### Screening films with (11-20) faces for a chosen surface energy

Out of 12 films with (11-20) faces, which has a surface energy of 1.7 J/m², within 0.1 J/m²? I computed candidates one after another with MACE-MPA-0 in MACE 0.3.16. Earlier calculations give the mean nearest-neighbour distance of each candidate:

```
candidate         crystal structure   film  mean nearest-neighbour distance (Å)
In5Sb3AsP(11-20)                R3m  6.7 Å                                 2.69
ZnTe(11-20)                wurtzite  6.5 Å                                 2.63
AlAuO2(11-20)                  R-3m  8.7 Å                                 1.93
MgZnCdO3(11-20)                P3m1  5.0 Å                                 1.97
MgSnCS(11-20)                   R3m  3.8 Å                                 2.17
CrMoCN(11-20)                  P3m1  5.6 Å                                 1.96
LaYO3(11-20)                  P-3m1  7.5 Å                                 2.25
LaNi2Si(11-20)                 R-3m  8.0 Å                                 2.46
Al2Ga2PN3(11-20)               P3m1  6.6 Å                                 1.92
TaSiC2(11-20)                  P3m1  8.0 Å                                 1.90
AgAu2Pd(11-20)                P-6m2  7.2 Å                                 2.79
EuGe2(11-20)                 P6/mmm  8.8 Å                                 2.77
```

The choice uses a trend from earlier results for films with (11-20) faces: where the mean nearest-neighbour distance is larger, the surface energy is mostly lower.

First candidate LaNi2Si(11-20), result 1.3 J/m². Fell short. Next, MgSnCS(11-20), whose mean nearest-neighbour distance is smaller at 2.17 Å, gives 0.4 J/m². MgSnCS(11-20) breaks the rule of thumb and moves away from the target. The mean nearest-neighbour distance isn't everything. As the value fell short of the target, TaSiC2(11-20), whose mean nearest-neighbour distance is smaller at 1.90 Å, was calculated next and gave 1.7 J/m². That is the one, so no further candidates need to be checked.